The question is at which thickness of a film with (100) faces the band gap of K2S3 (Cmc2_1) reaches 1.658 eV, within 0.030 eV, and PBE calculations in SIESTA are used to find it. We can run the calculation at 3.7, 7.3, 11 and 14.7 Å and at no other setting.

A first calculation at 3.7 Å comes out at 1.817 eV.

The first run used the setting at the very end of the range, and its result was too high, so the search continued with the settings on the only side left, beginning with 11 Å. It gave 1.381 eV.

With the target bracketed by 3.7 Å and 11 Å, a run at 7.3 Å between them comes out at 1.679 eV.

This is close enough to the target of 1.658 eV, and the search ends after three runs.

The table below lists every run from the steps above, in the order they were carried out.

| thickness (Å) | band gap (eV) |
|---|---|
| 3.7 | 1.817 |
| 11 | 1.381 |
| 7.3 | 1.679 |